Finding the share of Si replaced by As at which Si2Sn (I-4m2) attains a target lattice parameter c

Calculations with UPET at the PET-OMat-S level were used to find the share of Si replaced by As for which the lattice parameter c of Si2Sn (I-4m2) lies within 0.020 Å of 17.522 Å. I could run the calculations only at the following settings: 0, 5, 12.5 and 25 %.

The first run, at 25 %, gave 16.757 Å.

Since the first result, taken at the outermost setting, was too low, only one direction was left to explore. The next run used 5 % and returned 17.519 Å.

The result meets the target of 17.522 Å within the tolerance, which ended the search after two runs.